Aim: find the share of Sb replaced by As at which Al3GaSb4 (Pm) has a bulk modulus of 59.4 GPa, within 1.0 GPa. Calculations with r2SCAN in VASP 6.6.1. Only the following settings are open for runs: 0, 25, 50, 75 and 100 %.

Initial setting 50 %. Result: 63.8 GPa. Above target. To find the direction, a second run at 100 %: 75.5 GPa. A linear estimate gives about 31 %. Run at 25 %, nearest possible: 59.4 GPa. That meets the target 59.4 GPa within tolerance. Search stopped after three runs.